We look for the pressure at which the density of PtWSe4 (P2/m) equals 8.61 g/cm³, allowing a tolerance of 0.01 g/cm³. The answer comes from calculations with rVV10 in the unnamed plane-wave code. For this question, results exist at 0, 0.5, 1 and 1.5 GPa only.

The search starts at 0 GPa, and the value there is 8.51 g/cm³. Because pressure raises the density, a result that is too low tells us which side to search on. The next run uses 1 GPa and gives 8.70 g/cm³.

Drawing a straight line through the last two points gives about 0.53 GPa for the target. The nearest setting we can use is 0.5 GPa. It gives 8.61 g/cm³. That result is close enough to the target of 8.61 g/cm³, and no further runs are needed.